Pressure as a control on the lattice parameter a of Nb2C (CdI2 type)

The aim is to find the pressure at which Nb2C (CdI2 type) attains a lattice parameter a of 3.070 Å, to within 0.005 Å. Calculations with PBEsol in VASP 6.6.1 provide the answer. Runs are available at 0, 3, 6 and 12 GPa and at no other settings.

The search starts at 0 GPa, where the result is 3.108 Å. The search now has a value that is too high. Because pressure usually shortens the lattice parameters, it turns to 6 GPa, and this run produces 3.084 Å.

A linear estimate places the target at about 9.5 GPa. Taking the nearest available setting, 12 GPa, we obtain 3.061 Å. Between the adjacent settings 6 GPa and 12 GPa, the result passes through 3.070 Å, but neither setting comes within the tolerance. Of the two, 12 GPa lies closer, giving 3.061 Å. Interpolating linearly, the target corresponds to roughly 9.7 GPa.